Target: minimum direct gap of 0.389 eV for Al2SbAs (P3m1), within 0.004 eV. Setting to vary: biaxial strain in the (0001) plane. Calculations with LDA in GPAW 26.7.0. Relaxation was done separately, with r2SCAN. Settings are limited to -3, -2, -1 and 0 %. Other values cannot be run.

Run 1, at 0 %, gives 0.313 eV. The first run used the setting at one end of the range. Its value was too low. Only settings on one side are left, so −1 % is next. It gives 0.357 eV. A line through the last two points hits the target near −1.7 %. Closest option is −2 %. Got 0.388 eV. The result is within the tolerance. The search is finished after three runs.